We look for an ionisation energy of 4.920 eV, within 0.200 eV, among 11 films with (0001) faces. The ionisation energy is calculated with PBEsol in Quantum ESPRESSO, one candidate at a time. From earlier calculations, each candidate has a known band gap. The table collects them.

| candidate | crystal structure | film | band gap (eV) |
|---|---|---|---|
| Al5InO9(0001) | – | 13 Å, In at the surface | 2.046 |
| SrCd2As2(0001) | P-3m1 | 14.7 Å | 0.191 |
| Sr3AlN3(0001) | P6_3/m | 5.3 Å | 0.749 |
| MgTi2GeO6(0001) | – | 9 Å, Ge at the surface | 2.486 |
| In2S3(0001) | R-3c | 11.7 Å | 0.830 |
| TiZnO3(0001) | R-3 | 18.4 Å | 3.134 |
| CaCd2Sb2(0001) | – | 8 Å, Cd at the surface | 0.644 |
| LiNbO3(0001) | R-3 | 9.4 Å | 4.047 |
| Na3Bi(0001) | P6_3/mmc | 4.8 Å | 0.176 |
| Sr3CrN3(0001) | P6_3/m | 10.4 Å | 0.238 |
| Si(0001) | P6_3/mmc | 9.5 Å, H-capped | 0.762 |

Earlier results for films with (0001) faces show that those with a larger band gap mostly have a higher ionisation energy. We use this to guide the choice.

First up is LiNbO3(0001), with an ionisation energy of 6.779 eV.

This is too high, so we go to a crystal with a smaller band gap. That is Al5InO9(0001), with 2.046 eV. Its result is 4.479 eV.

Using a straight line through the last two results, we aim for a band gap near 2.430 eV. The best match left is MgTi2GeO6(0001), at 2.486 eV. It gives 6.191 eV.

After three runs, the search stops here without a match. The results so far, read together with the rule that guided the search, put the wanted band gap between 2.046 eV and 2.486 eV. None of the untried candidates falls in that range. The closest result was for Al5InO9(0001), at 4.479 eV.